# Finding a crystal with a chosen mean nearest-neighbour distance among crystals of space group P3m1 that contain lead

Using r2SCAN in the unnamed code, we calculate the mean nearest-neighbour distance of 12 crystals of space group P3m1 that contain lead one after the other until one of them comes within 0.0300 Å of 2.4925 Å.

The table below lists the mean atomic mass of each candidate, which is already known.

\begin{tabular}{lr}
\hline
candidate & mean atomic mass (u) \\
\hline
CdPbTeSe & 131.5 \\
GeSnPb4 & 170.0 \\
SiGe2Pb & 95.1 \\
AlGePbH & 77.0 \\
SnPbC2 & 87.5 \\
Si7Pb5 & 102.7 \\
Cd2Pb2Te3Se & 137.6 \\
Mg2Pb2TeSe3 & 103.4 \\
Zn2Pb2SeS3 & 90.0 \\
Si4Ge2PbC3 & 50.1 \\
HgPbTeSe & 153.6 \\
ZnPbTeSe & 119.8 \\
\hline
\end{tabular}

Earlier results suggest a useful rule for crystals of space group P3m1 that contain lead: those with a higher mean atomic mass mostly have a larger mean nearest-neighbour distance. The search followed this rule.

We start with AlGePbH, which gives 2.1096 Å.

To bring the value up, we take ZnPbTeSe, which has a higher mean atomic mass (119.8 u). This gives 2.6877 Å.

A linear estimate from the last two results gives a mean atomic mass of about 105.3 u. The closest remaining candidate is Mg2Pb2TeSe3, at 103.4 u. It gives 2.7419 Å.

Mg2Pb2TeSe3 did not behave as the rule of thumb predicts, so the mean atomic mass is not all that counts. The search continues from here. Since the value is too high, the next choice is SnPbC2, with a lower mean atomic mass of 87.5 u. Its result is 2.2164 Å.

The next candidate is chosen with a straight line through the last two results, which meets the target at a mean atomic mass of about 95.9 u. This is closest to SiGe2Pb (95.1 u), which gives 2.5004 Å.

This is within the tolerance of the target value, so this crystal is the one we wanted and no further candidates need to be checked.